The task is to find which of 9 crystals of four elements has an elastic constant C11 of 61 GPa, within 10 GPa. We shall calculate the elastic constant C11 with LDA in SIESTA 5.4.2, taking one candidate after another. The table below lists the formation energy of each candidate, taken from earlier calculations.

```
candidate   structure  formation energy (eV/atom)
In3CuP2Te2      P-4m2                      −0.151
ZrMoCN            R3m                      −1.085
AlBAsN            R3m                      −0.833
GaInBiAs          R3m                      −0.088
BaSrW2O8          I-4                      −3.055
CuTeCN         P6_3mc                       0.492
Na2MgZnAs2      P-4m2                      −0.553
SiPbBiSb          R3m                       0.243
AlCd2AgTe4      I-42m                      −0.265
```

We can use earlier results for crystals of four elements here: those with a higher formation energy mostly have a lower elastic constant C11, so this guides the choice.

1. We start with In3CuP2Te2, whose elastic constant C11 comes out as 104 GPa.
2. We are above the target, so we go to SiPbBiSb, whose formation energy is higher at 0.243 eV/atom. This gives 75 GPa.
3. The last two results define a straight line that reaches the target at a formation energy of about 0.433 eV/atom. CuTeCN, with 0.492 eV/atom, is the closest of the remaining crystals, and it gives 54 GPa.

The result is near enough to 61 GPa, and this crystal is the one we wanted.